# Tuning the distance to the site's neighbours of Al2Cu (I4/mcm) through the share of Cu replaced by Mg

The task was to set the share of Cu replaced by Mg so that Al2Cu (I4/mcm) had a distance to the site's neighbours of 2.6765 Å, within 0.0010 Å. Calculations with MACE-MPA-0 in MACE answered it. The answer had to come from runs at 0, 6.25, 12.5 and 25 %. Those were the only settings allowed.

We started at 25 %. The result was 2.7121 Å.

The first run had used the setting at one end of the range. Its result was too high. Only settings on one side were left. The next was 12.5 %. It gave 2.6796 Å.

The last step went the right way but not far enough. The next run was at 6.25 %. It gave 2.6769 Å.

The run at 6.25 % gave 2.6769 Å and met the target. We stopped after three runs.